# BaSrO2 (P4/mmm): lattice parameter c as controlled by pressure

The question addressed here is what pressure gives BaSrO2 (P4/mmm) a lattice parameter c of 5.15 Å, to within 0.01 Å. Each step is a calculation with AM05, carried out in ABINIT. The available settings are limited to 0, 3, 6 and 12 GPa.

Run 1 is at 0 GPa and gives 5.35 Å. The value so far is too high. Since pressure usually shortens the lattice parameters, the next run used 3 GPa, which gave 5.29 Å.

On a straight-line estimate the target falls at about 10.0 GPa, so the next run is at the nearest setting, 12 GPa. It gives 5.15 Å. The value is accepted, being within the tolerance, and the search ends.